The question considered here is which pressure gives NaLuTi2O6 (Amm2) a lattice parameter a of 7.682 Å, to within 0.003 Å. It is answered with CHGNet 0.3.0 calculations carried out in the chgnet package. The set of settings at which calculations were possible is limited to 0, 2.5, 5 and 7.5 GPa.

The first calculation, at 0 GPa, gives 7.706 Å. Given that the present result is too high, and given that pressure usually shortens the lattice parameters, the appropriate next setting is 5 GPa. It gives 7.663 Å. A straight line through the preceding two runs meets the target at approximately 2.8 GPa. Since 2.5 GPa is the nearest setting available, the calculation is made there, giving 7.683 Å. The target is thus reached within the tolerance, and the search ends here.

The following table gathers the runs described in this section, listed in the order in which they were performed.

| pressure (GPa) | a (Å) |
|---|---|
| 0 | 7.706 |
| 5 | 7.663 |
| 2.5 | 7.683 |